From a set of 12 crystals that contain ruthenium, a crystal with a mean nearest-neighbour distance of 2.5094 Å is sought, with a tolerance of 0.0200 Å. The mean nearest-neighbour distance is computed for one candidate at a time using PBEsol in the unnamed code.

The table below gives the known mean atomic mass of every candidate.

| candidate | structure | mean atomic mass (u) |
|---|---|---|
| ZrNbRuC | P-6m2 | 74 |
| ZrRuSi | Ima2 | 73 |
| RuPbO3 | Imma | 71 |
| Al4Co3Ni2Ru3 | P2/m | 59 |
| Al6CoNiRu4 | Cmmm | 57 |
| CrRu3N4 | P-6m2 | 51 |
| AlRuN2 | P-4m2 | 39 |
| VRuSi4 | P4/mmm | 44 |
| SrRuS3 | Imma | 57 |
| RuSiGe | P4/nmm | 67 |
| ScNbRu2 | Heusler | 85 |
| Nb3AlRu8 | R3m | 93 |

In earlier results for crystals that contain ruthenium, those with a higher mean atomic mass have mostly shown a larger mean nearest-neighbour distance. The search makes use of this relation when selecting candidates.

1. The first calculation is carried out for VRuSi4 and yields a mean nearest-neighbour distance of 2.4775 Å.
2. Being below the target, this result points to a crystal with a higher mean atomic mass. Al6CoNiRu4, whose mean atomic mass is 57 u, gives 2.5183 Å.

This crystal is therefore the one sought, and the search ends after two runs.